### Search over biaxial strain in the (0001) plane for a prescribed volume per atom of FeGe (P6/mmm)

We sought the biaxial strain in the (0001) plane at which the volume per atom of FeGe (P6/mmm) reaches 14.18 Å³, within 0.02 Å³, using MACE-MPA-0 calculations in MACE 0.3.16. Runs are available at -0.5, 0, +0.5 and +1 % and at no other settings.

A calculation at -0.5 % gives a value of 14.08 Å³. Because stretching a crystal usually gives it more volume, a result that is too low points towards +0.5 %. The calculation at that setting gives 14.31 Å³. A linear estimate based on the last two points places the target near -0.07 %. We therefore ran at 0 %, the closest setting available, and obtained 14.19 Å³. This lies within the tolerance, and the search ends here.